The aim is to identify, among 10 crystals of three elements, one with a maximum zone-centre phonon frequency without LO shift of 269.2 cm⁻¹ (within 30.0 cm⁻¹), calculating candidates one after another with LDA in VASP 6.6.1. For reference, the table below lists the volume per atom of all candidates, taken from earlier calculations.

| candidate | volume per atom (Å³) |
|---|---|
| NaICl2 (R-3m) | 27.28 |
| KNaH2 (P4/mmm) | 17.13 |
| Zn6WO8 (Fm-3m) | 10.51 |
| Si4GeC3 (P-43m) | 12.47 |
| ZrBeSi (P6_3/mmc) | 14.00 |
| BaSnO3 (cubic perovskite) | 13.68 |
| SiGe5N8 (I-4) | 10.79 |
| NiAg5Sn2 (Pmm2) | 16.63 |
| InAgSe2 (P-4m2) | 26.45 |
| Hg3SiTe (Pmmm) | 23.97 |

Since, for crystals of three elements, a larger volume per atom has mostly been found together with a lower maximum zone-centre phonon frequency without LO shift, this trend served as a guide for the choice.

For InAgSe2, the first candidate, the result is 207.6 cm⁻¹. Since the value is below the target, the next choice is Hg3SiTe, whose volume per atom is smaller at 23.97 Å³. The result is 274.2 cm⁻¹. This matches 269.2 cm⁻¹ within the tolerance, and the search ends with this crystal.